**Finding a desired formation energy among crystals that contain tungsten**

We look among 12 crystals that contain tungsten for one with a formation energy of −1.01 eV/atom, within 0.03 eV/atom. The formation energy is calculated for one candidate at a time, with r2SCAN+D3(BJ) in VASP 6.6.1.

Earlier calculations give the mean nearest-neighbour distance of each candidate:

| candidate | structure | mean nearest-neighbour distance (Å) |
|---|---|---|
| WMoSe3S | Pm | 2.4648 |
| WTeS | P6_3mc | 2.5216 |
| TaW2MoS8 | Pmm2 | 2.4105 |
| W2Sn2Te3S5 | P3m1 | 2.6890 |
| W2Te3Se | P2_1/m | 2.6784 |
| TiWSe2S2 | P-6m2 | 2.4812 |
| W2Sn2SeS7 | Pm | 2.4529 |
| WMoS4 | P-6m2 | 2.4027 |
| Nb2WS6 | P-6m2 | 2.4461 |
| WSnSeS3 | P3m1 | 2.5185 |
| WMo3Se2S6 | Pm | 2.4191 |
| W4Te5Se3 | Pm | 2.6525 |

For crystals that contain tungsten, mean nearest-neighbour distance and formation energy mostly rise together in earlier results. A larger mean nearest-neighbour distance therefore suggests a higher formation energy. A first calculation, for WMo3Se2S6, gives −0.96 eV/atom. Too high, so a crystal with a smaller mean nearest-neighbour distance is tried: WMoS4, at 2.4027 Å, which gives −1.02 eV/atom. The tolerance is met. The search is complete after two runs.